### Selection of a crystal by effective hole mass from crystals that contain tin

Which of 11 crystals that contain tin has an effective hole mass of 1.4 mₑ, within 0.1 mₑ? We calculated the effective hole mass with r2SCAN in VASP 6.6.1, one candidate at a time. The band gap of each candidate, known from earlier calculations, is listed in the following table.

| candidate | structure | band gap (eV) |
|---|---|---|
| Si3SnO8 | Immm | 4.5 |
| Sr2SnO4 | I4/mmm | 3.5 |
| HfGeSn2N4 | Cm | 1.5 |
| ZnSnAs2 | I-42d | 0.3 |
| Si2GeSnO8 | C2 | 4.1 |
| MgSnTeSe | Ima2 | 0.5 |
| Ti2SnPbO6 | I4mm | 1.4 |
| MgSn2Pb3Te6 | C2/m | 0.8 |
| SnTe2O6 | Pa-3 | 4.3 |
| PtSnO4 | P2/m | 0.4 |
| Cd3Cu2Sn3O8 | C2 | 0.6 |

The choice of candidates was guided by earlier results for crystals that contain tin, in which a larger band gap mostly goes with a larger effective hole mass.

The first candidate, MgSnTeSe, gives an effective hole mass of 0.3 mₑ. As the result falls short of the target, we turned to a crystal with a larger band gap, namely Ti2SnPbO6 (1.4 eV), which yields 0.6 mₑ. The value lies below the target. The next candidate, HfGeSn2N4, has a larger band gap of 1.5 eV and gives 0.5 mₑ. Contrary to the rule of thumb, the result for HfGeSn2N4 moved away from the target, indicating that the band gap is not the only factor. To raise the result, we selected a crystal with a larger band gap: Sr2SnO4, at 3.5 eV. Its calculation yields 1.4 mₑ. The result lies within the tolerance, and this crystal is therefore the one sought.